The question for this entry: at which biaxial strain in the (001) plane does the band gap of AlCuAsBr (I2_12_12_1) reach 1.04 eV, within 0.01 eV? We answer it with PBE calculations in VASP. Calculations can be done at -1.6, -0.8, 0, +0.8 and +1.6 %, and at no other setting.

At 0 % the result is 1.08 eV. Above target. To learn which way the value moves, we run at +0.8 % as well and obtain 1.10 eV.

From the last two runs, a straight line predicts the target at roughly −1.60 %. The nearest setting on offer is −1.6 %. It yields 0.98 eV. With the target bracketed by the runs at −1.6 % and 0 %, −0.8 % is the natural next choice. It gives 1.04 eV. The result lies within the tolerance, and we stop the search at this point.